## Screening phosphorus-doped crystals by change in volume per atom

Which of 10 phosphorus-doped crystals comes to a change in volume per atom of -1.4 %, give or take 0.2 %? To find out, GFN1-xTB calculations in tblite are run for one candidate at a time.

Earlier calculations give the distance to the site's neighbours of each candidate, as listed in the table below.

```
candidate  crystal structure                     defect  mean distance to neighbours (Å)
BeTe             zinc blende  P-doped, cell of 54 atoms                             2.21
W4SeS7                    Cm  P-doped, cell of 24 atoms                             2.46
W3MoSe2S6                 Pm  P-doped, cell of 24 atoms                             2.49
Al2Ga3As5                R3m  P-doped, cell of 30 atoms                             2.45
Si5SnC6                 P3m1  P-doped, cell of 48 atoms                             2.23
Ge3Sn5                 P-43m  P-doped, cell of 32 atoms                             2.60
Si3Ge2                  C2/m  P-doped, cell of 30 atoms                             2.42
SiC7                   P-43m  P-doped, cell of 32 atoms                             1.98
TiN                rock salt  P-doped, cell of 32 atoms                             2.32
NbW2MoS8               P-6m2  P-doped, cell of 36 atoms                             2.53
```

For phosphorus-doped crystals, earlier calculations indicate that where the distance to the site's neighbours is larger, the change in volume per atom is mostly smaller. This trend steers the search.

The search opens with P-doped SiC7, for which the result is 4.8 %. Since the result lies above the target, the next candidate should have a larger distance to the site's neighbours. The crystal P-doped Al2Ga3As5, with 2.45 Å, gives -0.5 %. A straight line through the last two results puts the target at a distance to the site's neighbours of about 2.53 Å. Of the candidates left, P-doped NbW2MoS8 comes nearest, at 2.53 Å, and gives -1.5 %. The value is close enough to the target of -1.4 %, so the search ends with this crystal.